To locate the pressure that brings the mean nearest-neighbour distance of W3MoSi8 (C2/m) to 2.6079 Å (tolerance 0.0010 Å), we carried out a series of PBE calculations with CP2K 2026.2. Calculations are available only at the following settings: 0, 2, 4 and 8 GPa.

We began at 2 GPa, which yields 2.6017 Å.

It is known that pressure usually brings the atoms closer together. As the value so far was too low, the search moved to 0 GPa, where the result was 2.6074 Å. The tolerance is thus satisfied, and the search terminates after two runs.